## Ta (bcc): finding the volume per atom that gives the wanted pressure

Target: a pressure of -11 GPa for Ta (bcc), within 2 GPa. To get there, the volume per atom is changed and each run is calculated in the unnamed plane-wave code with RPBE. We can set up runs at 17.15, 17.896, 18.01, 19.387, 20.133 and 20.878 Å³ and at no other setting.

Run 1, at 18.01 Å³, yields 6 GPa. A smaller volume means a higher pressure. With the value too high, that points to 20.878 Å³ as the next setting. Result: -17 GPa. On a linear estimate the target lies at about 20.13 Å³. The closest setting that can be run is 20.133 Å³: -12 GPa. Target reached, and the search ends after three runs.